Using PBE in CP2K 2026.2, we calculate the density of HfN (rock salt) at several settings of the biaxial strain in the (111) plane, looking for the one that gives 13.52 g/cm³ within 0.03 g/cm³. Runs are available at 0, +1.2, +2.4 and +3.6 % and at no other settings.

Starting at 0 %, the calculation returns 13.88 g/cm³. Our current value is too high. Because stretching a crystal usually lowers its density, the next run uses +2.4 %, and the result is 13.52 g/cm³. This lies within the tolerance, so we are done.